We want to find the biaxial strain in the (0001) plane at which Sc2GaInO6 (R3) has a density of 5.27 g/cm³, allowing a tolerance of 0.01 g/cm³. The calculations use SevenNet-l3i5 in SevenNet. Only the settings -3.6, -2.4, -1.2 and 0 % were available for the runs.

A first calculation at 0 % gives a value of 5.21 g/cm³.

Because stretching a crystal usually lowers its density, a result that is too low tells us which side of the range to try next. We therefore choose -2.4 % and obtain 5.34 g/cm³.

Drawing a straight line through the two most recent points gives roughly -1.1 % for the target. The closest setting we can use is -1.2 %, and it yields 5.27 g/cm³.

The result is close enough to the target of 5.27 g/cm³, and the search stops after three runs.

All runs discussed so far are summarized in the following table, listed in the sequence in which they were carried out.

\begin{tabular}{lr}
\hline
strain (\%) & density (g/cm³) \\
\hline
0 & 5.21 \\
-2.4 & 5.34 \\
-1.2 & 5.27 \\
\hline
\end{tabular}